## Selecting from crystals of four elements a crystal of given elastic constant C12

Calculations with CP2K, using optB88-vdW, are performed candidate by candidate in order to find which of 9 crystals of four elements has an elastic constant C12 of 35.9 GPa, within 4.0 GPa.

Earlier calculations give the volume per atom of each candidate, as listed in the table below.

\begin{tabular}{lrr}
\hline
candidate & structure & volume per atom (Å³) \\
\hline
AlGa2As2P & I-4m2 & 22.87 \\
ZrHfCN & P3m1 & 12.30 \\
BiSbTeSe2 & R3m & 31.33 \\
NbWSe2S2 & P3m1 & 20.49 \\
InSnPBr & R3m & 28.37 \\
ZrWTe2S2 & P-6m2 & 23.48 \\
GeSb2Te2S2 & R3m & 28.05 \\
GeSn2Te2Se & P-3m1 & 30.55 \\
YScAlN3 & P3m1 & 11.54 \\
\hline
\end{tabular}

Which candidate to try is decided with reference to crystals of four elements, for which earlier work shows that a larger volume per atom is mostly accompanied by a lower elastic constant C12.

1. The calculation for ZrWTe2S2, the first candidate, yields 72.4 GPa.
2. The next candidate, InSnPBr, has a larger volume per atom, namely 28.37 Å³, since the last result was too high. Its value is 17.4 GPa.
3. The two most recent results, taken as lying on a straight line, indicate a volume per atom of approximately 26.73 Å³. GeSb2Te2S2, with 28.05 Å³, is closest to this and yields 27.9 GPa.

The search therefore closes here. For the wanted crystal, the evidence gathered thus far and the guiding rule indicate a volume per atom somewhere between 23.48 Å³ and 28.05 Å³, and no remaining candidate has one in that interval. The nearest value obtained was 27.9 GPa, for GeSb2Te2S2.